Among 10 crystals that contain lead, we look for a band gap of 1.840 eV, within 0.100 eV. Calculations with PBEsol in ABINIT test the candidates one after another.

Below is the volume per atom of each candidate, taken from earlier calculations.

| candidate | volume per atom (Å³) |
|---|---|
| HfSnPb2O6 (P4/mmm) | 13.716 |
| ScNbPb2O6 (P4/mmm) | 13.261 |
| HfSnPb2O6 (P4mm) | 13.880 |
| BaTi2PbO6 (Fm-3m) | 12.354 |
| HfTiPb2O6 (P4mm) | 13.275 |
| SnPb3C2 (P-3m1) | 24.109 |
| CaAl2Pb2 (P-3m1) | 26.817 |
| HfPbO3 (P4mm) | 14.017 |
| Si11Pb (P3m1) | 21.279 |
| HgPbSe2 (P3m1) | 33.219 |

Among crystals that contain lead, a larger volume per atom mostly goes with a smaller band gap. Earlier results show this. We use it to pick the next candidate.

Candidate one is SnPb3C2. Its calculated band gap is 0.000 eV.

This falls short. A smaller volume per atom should help, so BaTi2PbO6 is tried. Its volume per atom is 12.354 Å³, its result 1.849 eV.

It meets the tolerance. This crystal is the answer, found after two runs.